The question is which of 15 crystals that contain copper has a density of 6.838 g/cm³, within 0.400 g/cm³. I calculated the density with r2SCAN in the unnamed plane-wave code, one candidate at a time. Known mean atomic mass for all candidates:

| candidate | structure | mean atomic mass (u) |
|---|---|---|
| CaCu2Te2 | P-3m1 | 84.47 |
| ScHfCu2 | P4/mmm | 87.63 |
| ZrCuF6 | Fm-3m | 33.59 |
| NiCu2Pd3Sn2 | Pmmm | 92.81 |
| NbCuPtRu | P4mm | 113.15 |
| Ga3Cu3Sn2 | P4mm | 79.65 |
| Al4Ni5Cu7 | P-43m | 52.89 |
| LiCu2F5 | Cmcm | 28.63 |
| CuAg5Sn6 | R-3 | 109.60 |
| GaCuSiO4 | Cc | 32.19 |
| AlCu2 | I4/mmm | 51.36 |
| LiTi4CuS8 | F-43m | 37.03 |
| TaCoCu | Imma | 101.14 |
| Sc3GaCu2O8 | R-3m | 32.83 |
| In3Cu3Sn2 | P4mm | 96.56 |

For crystals that contain copper, earlier results suggest that those with a higher mean atomic mass mostly have a higher density too. That helps narrow down which candidate to try.

The first calculation is for Al4Ni5Cu7. It gives 7.599 g/cm³. That's too high, so next is a crystal with a lower mean atomic mass: AlCu2, at 51.36 u. It gives 6.934 g/cm³. It's within the tolerance, so this is the one. Total: two runs.